### Setting the lattice parameter b of Y3AlGaIn3N8 (Cm) through the share of Y replaced by Sc

This section finds the share of Y replaced by Sc that gives Y3AlGaIn3N8 (Cm) a lattice parameter b of 3.253 Å. The tolerance is 0.006 Å. LDA calculations in VASP are used. Only the settings 0, 33.3, 66.7 and 100 % can be used.

First run: 33.3 %, giving 3.223 Å.

The result falls short of the target. With one point the direction is unknown, so we try 66.7 %, which gives 3.185 Å.

A linear estimate from the last two runs puts the target near 7 %. We run at 0 %, the closest setting, and get 3.256 Å.

That is close enough to 3.253 Å. No further runs are needed.